The search covers 12 crystals that contain indium, and ends when a candidate with a maximum zone-centre phonon frequency without LO shift of 242 cm⁻¹, within 20 cm⁻¹, is found. Each PBEsol calculation is done in the unnamed plane-wave code. Earlier calculations give the following bulk modulus for the candidates:

| candidate | structure | bulk modulus (GPa) |
|---|---|---|
| Ga2InP3 | I-4m2 | 77.89 |
| InAgAu | half-Heusler | 88.76 |
| GaIn4Sb3As2 | Cm | 48.39 |
| Ga3InN4 | I4/mmm | 211.21 |
| In6PN5 | P3m1 | 116.29 |
| InAuPd2 | P-3m1 | 145.61 |
| InCu2Sn | P-6m2 | 92.39 |
| LuAlIn2O6 | R3 | 170.47 |
| Y2GaInO6 | R3 | 162.59 |
| LaScIn2O6 | P-6m2 | 132.04 |
| YV2InO8 | I-4 | 156.68 |
| In2Ni | P4/mmm | 93.40 |

For crystals that contain indium, previous results suggest that the maximum zone-centre phonon frequency without LO shift is mostly higher when the bulk modulus is higher, and the candidates are chosen with this in mind. In6PN5 is tried first and gives 552 cm⁻¹. Too high, so GaIn4Sb3As2 is chosen next for its lower bulk modulus of 48.39 GPa. Its result is 232 cm⁻¹. With this result the crystal sought has been found, and the search ends.